At which thickness of a hydrogen-capped film with (110) faces does the band gap of C (diamond) come to 8.53 eV, within 0.08 eV? We determine this with SCC-DFTB+LJ in DFTB+. Only the settings 3.8, 8.8, 13.8 and 18.9 Å are open to calculation.

The first run, at 13.8 Å, gives 7.05 eV.

The result falls short of the target, but one run alone does not indicate the direction. A second run at 8.8 Å gives 7.33 eV.

The direction is right, but the step is too short. At 3.8 Å, further along, the result is 8.56 eV.

The value falls within the tolerance, and the search concludes here.